Which value of the share of La replaced by Sc brings LaP (rock salt) to the wanted shear modulus

I wanted to find the share of La replaced by Sc at which LaP (rock salt) has a shear modulus of 20.58 GPa (tolerance 2.00 GPa), so I ran UPET 0.3.1 with PET-OMAD-S at several settings. The settings available to me are 0, 25, 50, 75 and 100 %, and nothing in between.

I began with 50 %, which gave 33.51 GPa.

Since the value was too high and one run says nothing about the direction, I checked 25 % too and found 24.46 GPa.

Still not far enough, so I pushed on to 0 %, which gave 20.15 GPa.

This meets the target of 20.58 GPa within the tolerance, and I ended the search after three runs.

Interpolating between the runs, exactly 20.58 GPa would be reached at about 2.5 %.